# Finding the strain along [0001] under uniaxial stress at which LaGaO3 (R-3c) reaches a target density

The question here is at which strain along [0001] under uniaxial stress the density of LaGaO3 (R-3c) reaches 7.02 g/cm³, within 0.01 g/cm³. Calculations with PBE in VASP 6.6.1 are used to answer it. Within this work, runs are possible at -0.75, 0, +0.75 and +1.5 % and at no other settings.

The first run, at +1.5 %, gives 6.93 g/cm³. It is known that stretching a crystal usually lowers its density. With the present value too low, the next run therefore uses +0.75 %, which yields 6.96 g/cm³. Linear estimation from the last two runs gives about -0.75 %. Of the available settings, -0.75 % lies nearest, and it yields 7.02 g/cm³. This is within the tolerance, so the search ends here.